Which of 11 crystals of three elements has a c-axis thermal expansion coefficient at 300 K of 19.4 ×10⁻⁶/K, within 1.0 ×10⁻⁶/K? The c-axis thermal expansion coefficient at 300 K is calculated with PBEsol in Quantum ESPRESSO 7.5, one candidate at a time.

Earlier calculations give the Debye temperature for every candidate, as listed below.

```json
[
  {"candidate": "ZrCO4 (I4_1/amd)", "elastic Debye temperature (K)": 747.51},
  {"candidate": "Sc2GaN3 (P-3m1)", "elastic Debye temperature (K)": 713.96},
  {"candidate": "Ca2PBr (R-3m)", "elastic Debye temperature (K)": 310.86},
  {"candidate": "MgGeN2 (R3m)", "elastic Debye temperature (K)": 581.77},
  {"candidate": "ZrHfC2 (P4/mmm)", "elastic Debye temperature (K)": 610.49},
  {"candidate": "NaNbO2 (P6_3/mmc)", "elastic Debye temperature (K)": 607.40},
  {"candidate": "ScAl2N3 (P3m1)", "elastic Debye temperature (K)": 628.74},
  {"candidate": "Sr2NCl (R-3m)", "elastic Debye temperature (K)": 325.39},
  {"candidate": "LiNbO3 (R-3)", "elastic Debye temperature (K)": 445.99},
  {"candidate": "CaAl2Si2 (P-3m1)", "elastic Debye temperature (K)": 497.47},
  {"candidate": "YSc2N3 (P-3m1)", "elastic Debye temperature (K)": 772.38}
]
```

The choice among crystals of three elements is guided by earlier results. Within crystals of three elements, a higher Debye temperature mostly comes with a smaller c-axis thermal expansion coefficient at 300 K.

First, ScAl2N3 is calculated: 2.9 ×10⁻⁶/K. This is too low, so a crystal with a lower Debye temperature is next: Sr2NCl, at 325.39 K. It gives 19.5 ×10⁻⁶/K. This crystal meets the target of 19.4 ×10⁻⁶/K, so the search stops here.